The aim is to determine the strain along [001] under uniaxial stress for which GaNi2Bi (Pmn2_1) attains a uniaxial stress of 0.72 GPa, within a tolerance of 0.10 GPa. The calculations are carried out in SIESTA 5.4.2 with PBE. Calculations are available only at the following settings: -1.5, -0.75, +0.75 and +1.5 %.

At -0.75 %, the initial calculation yields -0.49 GPa. So far the result is too low. It is known that more stretching needs more tensile stress. The search therefore moves to +1.5 %, which yields 1.19 GPa. The straight line defined by the last two runs meets the target at approximately +0.87 %. The next run is therefore made at +0.75 %, the nearest available setting, giving 0.75 GPa. This is close enough to the target of 0.72 GPa to satisfy the tolerance. The search therefore ends, having required three runs.